For Si2GeSnO8 (Cmm2), we search for the biaxial strain in the (001) plane that brings the minimum direct gap to 1.94 eV within 0.02 eV. Each run is a PBE calculation in CP2K 2026.2. For this question the available settings are -3, -2, -1 and 0 %. Intermediate values cannot be run.

At 0 %, the first calculation gives 1.84 eV. Since the first run, at the very edge of the range, fell short of the target, the search could only move one way. The run at −2 % followed and returned 2.03 eV.

From the last two runs, a linear estimate gives about −1.1 %. At −1 %, the nearest available setting, the result is 1.93 eV. With this result inside the tolerance, the search is complete. It took three runs in total.

The following table gathers the runs described so far, in the sequence in which they were made.

| strain (%) | minimum direct gap (eV) |
|---|---|
| 0 | 1.84 |
| −2 | 2.03 |
| −1 | 1.93 |